The target was a band gap of 2.217 eV, within 0.005 eV, for KLaSn2O6 (P4/mmm), to be reached by choosing the shear strain between [110] and [001]. The calculations were done with r2SCAN in VASP. The structures used here had first been relaxed with PBEsol. Only 0, +2.25, +4.5 and +6.75 % were available as settings for the runs.

The first calculation was done at 0 % and gave 2.264 eV. Because the first run had already used an extreme setting and its value was too high, the search could only move in one direction. The next run used +4.5 %, which gave 2.219 eV. The target of 2.217 eV was reached at +4.5 %, with 2.219 eV, after two runs.